Calculations with PBE in SIESTA 5.4.2 were made, one candidate at a time, to find which of 11 crystals that contain nitrogen had a band gap of 1.9 eV within 0.1 eV. The crystal structures had been relaxed with LDA beforehand.

Known values of the mean atomic mass for the candidates were as follows:

```
candidate             mean atomic mass (u)
Al3Ga5SbAs4N3 (P3m1)                  55.8
In4As3N (Pmm2)                        87.3
ZrSi5N8 (Pm)                          24.6
Si2GeN4 (R3m)                         26.4
Si5PbN8 (Pm)                          32.8
ScAlN2 (R-3m)                         25.0
Nb8C5N (Cmmm)                         58.4
HfSi4GeN8 (Pm)                        34.0
HfTi3AlN3 (P-3m1)                     48.9
HfWN2 (P-6m2)                         97.6
SiGeSnN4 (P2_1/m)                     39.4
```

Previous results for crystals that contain nitrogen indicated that the band gap mostly fell as the mean atomic mass rose, those with a higher mean atomic mass having a smaller band gap. The search followed this.

First, HfTi3AlN3 was calculated: 0.0 eV.

Being too low, the result pointed to a lower mean atomic mass. ZrSi5N8 (24.6 u) was calculated next and gave 2.6 eV.

Drawing a straight line through the last two results gave a mean atomic mass of about 31.1 u. Si5PbN8, at 32.8 u, was closest among those left and gave 1.8 eV.

That result was within the tolerance, and the search among the crystals ended with this one.